## Candidates from crystals with the rock-salt structure for a required effective electron mass

The task is to pick out, from 14 crystals with the rock-salt structure, a crystal whose effective electron mass is 0.39 mₑ within 0.01 mₑ. Candidates are run one after another with WC in FLEUR. Before these runs the structures were relaxed with a different method, PBEsol. Band gap for each candidate, from earlier calculations:

```
candidate  band gap (eV)
LiCl                6.36
SrSe                2.04
NaI                 3.62
KCl                 5.22
PbTe                0.64
CaSe                1.88
SrO                 3.21
MgO                 4.63
MgSe                1.81
NaH                 3.68
LiH                 2.82
AgCl                0.71
BaS                 2.04
NaCl                5.05
```

Earlier results for crystals with the rock-salt structure show that those with a larger band gap mostly have a larger effective electron mass. Used this to choose the next candidate.

First candidate: MgSe, effective electron mass 0.29 mₑ. Too low, so next a crystal with a larger band gap: NaI (band gap 3.62 eV), which gives 0.26 mₑ. The result for NaI moved away from the target, against the rule of thumb, so band gap is not all that counts. Carrying on. Since the last result is too low, tried KCl (a larger band gap, 5.22 eV) and got 0.44 mₑ. A straight line through the last two results puts the target at a band gap of about 4.78 eV. Nearest of those left is MgO, at 4.63 eV, and it gives 0.35 mₑ. The last two results, joined by a straight line, meet the target at a band gap of about 4.89 eV. Of the remaining crystals, NaCl (5.05 eV) is closest. It gives 0.39 mₑ. Search finished with NaCl, at 0.39 mₑ, after five runs.